### On locating a prescribed elastic constant C33 among crystals of space group P-3m1 that contain oxygen

The aim is to identify, among 14 crystals of space group P-3m1 that contain oxygen, one with an elastic constant C33 of 445 GPa within 10 GPa. The candidates are calculated one after the other with SevenNet-l3i5 in SevenNet. The mean nearest-neighbour distance of each candidate is known from earlier calculations and is listed in the table below.

| candidate | mean nearest-neighbour distance (Å) |
|---|---|
| Sr2ReGeO6 | 2.120 |
| Ba2SrHf3O9 | 2.260 |
| AlGaIn2O4 | 2.070 |
| Ba2SrTi3O9 | 2.165 |
| BaSr2Hf3O9 | 2.241 |
| K3Ta2NbO9 | 2.183 |
| Ba2SrSn3O9 | 2.248 |
| ScGaCu2O4 | 1.906 |
| ScGa3Cu4O8 | 1.905 |
| Gd8SeS3O8 | 2.433 |
| ZrTi2Pb3O9 | 2.109 |
| Ba3Zr2SnO9 | 2.284 |
| Ba2SrZr3O9 | 2.289 |
| LaLuAl2O6 | 1.951 |

The choice is guided by a trend seen in earlier results for crystals of space group P-3m1 that contain oxygen: among them, a larger mean nearest-neighbour distance mostly goes with a lower elastic constant C33.

For the first candidate, Ba2SrSn3O9, the calculation gives 255 GPa. The value is too low. The next candidate is therefore ScGaCu2O4, whose mean nearest-neighbour distance is smaller, at 1.906 Å, and for which 432 GPa is obtained. This result is too low, so a crystal with a smaller mean nearest-neighbour distance is taken next: ScGa3Cu4O8, with a mean nearest-neighbour distance of 1.905 Å. It gives 447 GPa. This crystal is therefore the one that was sought, and the search ends.